Locating a chosen minimum direct gap among crystals of space group P3m1

We ask which of 11 crystals of space group P3m1 has a minimum direct gap of 1.458 eV, within 0.080 eV. We compute the minimum direct gap for one candidate at a time with G0W0@LDA in ABINIT 10.8.3. We used structures relaxed previously with LDA. The following table gives the known mean atomic mass for all candidates.

```
candidate  mean atomic mass (u)
Al2InAs3                  65.59
YScAlN3                   33.81
Zn2TeSe                   84.33
Al2AsP                    39.96
In3AsP2                   80.22
Ga2AsP                    61.34
GaAlSb2                   85.06
Al3AsP2                   36.30
Al2InSb3                  89.01
Cd3Te2Se                 111.90
Al2InP3                   43.62
```

In earlier results for crystals of space group P3m1, a higher mean atomic mass usually accompanies a smaller minimum direct gap. Candidates are chosen with this in mind. We compute YScAlN3 first and obtain 2.373 eV. The value lies above the target, so we move to a higher mean atomic mass. Ga2AsP has 61.34 u and gives 1.403 eV. This crystal is therefore the one sought, and the search ends.